### Finding the biaxial strain in the (001) plane that gives ZrCu (Cm) a chosen volume per atom

The aim is to find the biaxial strain in the (001) plane at which the volume per atom of ZrCu (Cm) reaches 17.513 Å³, within 0.010 Å³. Calculations with PBE in GPAW 26.7.0 answer this. Runs could be carried out at -0.75, 0, +0.75 and +1.5 % and at no other setting.

The initial setting is +0.75 %. It gives 17.680 Å³. The value obtained so far was too high. It is known that stretching a crystal usually gives it more volume. The next run therefore used 0 %, on the side this points to. It gave 17.584 Å³. A straight line through the last two runs reaches the target at about -0.55 %. The nearest available setting is -0.75 %, which gives 17.509 Å³. The target was 17.513 Å³, and this result lies within the tolerance. The search therefore ends.